Finding the biaxial strain in the (001) plane that gives NbVS4 (Cmmm) a chosen mean nearest-neighbour distance

Which biaxial strain in the (001) plane gives NbVS4 (Cmmm) a mean nearest-neighbour distance of 2.377 Å, within 0.001 Å? We find out by calculation with PBE in GPAW 26.7.0. Runs are available only at 0, +1, +2 and +3 %.

We begin at +1 %. The result is 2.380 Å.

At this point the value is too high. A known fact helps here: stretching a crystal usually moves its atoms apart. It points the search toward 0 %. The value for 0 % is 2.377 Å. With 2.377 Å at 0 %, the target of 2.377 Å is met. The search ends after two runs.